The aim is to find, among 12 crystals that contain magnesium, one with an effective electron mass of 0.51 mₑ, within a tolerance of 0.03 mₑ. The calculations use PBE in VASP and are done one candidate at a time.

We already have the band gap of every candidate from earlier calculations. These values are:

| candidate | band gap (eV) |
|---|---|
| Mg2ZrHfS6 (R3) | 1.673 |
| MgZn2CdTe2Se2 (Cmm2) | 0.872 |
| Mg2Cd2Te3Se (Pmm2) | 1.184 |
| MgSiN2 (R3m) | 1.444 |
| Mg4CBr4 (I4/mmm) | 0.890 |
| Mg2NbAlS6 (R3) | 0.942 |
| Mg3Cd5O8 (Pm) | 0.633 |
| MgCr2O4 (Cmcm) | 1.530 |
| Mg5Zn2O7 (I4/mmm) | 2.349 |
| Mg2Hg2Te3Se (Pmm2) | 0.432 |
| BaLi2MgP2O8 (P-3) | 5.694 |
| BaSr2MgGe2O8 (P-3m1) | 3.701 |

Among crystals that contain magnesium, a larger band gap has mostly gone with a larger effective electron mass in earlier results. We use this to pick the next candidate.

1. The search begins with Mg5Zn2O7, and the result is 0.30 mₑ.
2. Too low. Moving to a larger band gap, the search takes BaSr2MgGe2O8, at 3.701 eV, which returns 0.38 mₑ.
3. The value lies below the target. The next candidate, BaLi2MgP2O8, has a larger band gap of 5.694 eV and yields 0.49 mₑ.

This crystal is the one the search was for. It took three runs to find it.